The search covers 10 crystals that contain germanium. Sought: a minimum direct gap of 2.98 eV within 0.20 eV, calculated with SCAN in GPAW, one candidate per run. All structures had been relaxed with r2SCAN prior to the calculations.

Known in advance for all candidates: the mean atomic mass.

```
candidate           mean atomic mass (u)
SiGe3 (P3m1)                       61.49
Ge3Sn2Te3S2 (Cm)                   90.22
ZrGe2S2O4 (P1)                     40.51
TaAlSiGeO8 (I-4m2)                 36.39
KGe2Br5 (I4/mcm)                   72.98
GeC5 (P3m1)                        22.11
HfTiGe2O6 (Fm-3m)                  46.76
Si2GeO6 (C2)                       24.98
TiGe3O8 (P2/m)                     32.81
SiGe (P3m1)                        50.36
```

The choice of candidate relies on earlier results for crystals that contain germanium, in which a higher mean atomic mass mostly came with a smaller minimum direct gap.

First candidate: Ge3Sn2Te3S2, with a minimum direct gap of 0.64 eV. A lower mean atomic mass should raise the result. Candidate SiGe3 (61.49 u) gives 0.24 eV. Against the rule of thumb, SiGe3 lands further from the target. The mean atomic mass alone does not decide the result. Being below the target, this result points to a crystal with a lower mean atomic mass. Si2GeO6, whose mean atomic mass is 24.98 u, gives 5.67 eV. Straight-line estimate: mean atomic mass 43.07 u. Next: ZrGe2S2O4, at 40.51 u. Result 2.95 eV. That matches the target within tolerance. The search ends with this crystal.